## Volume per atom of Cu2SnS3 (Cc) as a function of biaxial strain in the (001) plane

Target: volume per atom of Cu2SnS3 (Cc) equal to 19.91 Å³ ± 0.05 Å³, varying the biaxial strain in the (001) plane. Method: SevenNet-0, run in SevenNet 0.13.0. Calculations are available only at the following settings: -2.4, -1.2, 0, +1.2 and +2.4 %.

The search begins at 0 %, where the value obtained is 20.45 Å³.

It is known that stretching a crystal usually gives it more volume. With the present value too high, the next run uses −2.4 % and gives 19.93 Å³. The deviation from 19.91 Å³ is within the tolerance. The search is complete after two runs.